At which strain along [110] under uniaxial stress does the volume per atom of AlNi3C (Pm-3m) come to 10.53 Å³, within 0.01 Å³? This is determined with PBEsol in GPAW 26.7.0. Runs exist for 0, +1.5, +3 and +4.5 % and for no other setting.

The first run, at 0 %, gives 10.41 Å³.

Because stretching a crystal usually gives it more volume, a value that is too low calls for +3 %. This gives 10.49 Å³.

From a straight line through the last two results, the target lies at about +4.5 %. We run at +4.5 %, the nearest setting available, and obtain 10.54 Å³.

This is within tolerance of the target, and the search ends.

All runs described above are listed below in the order in which they were performed.

```
strain (%)  volume per atom (Å³)
0                          10.41
3                          10.49
4.5                        10.54
```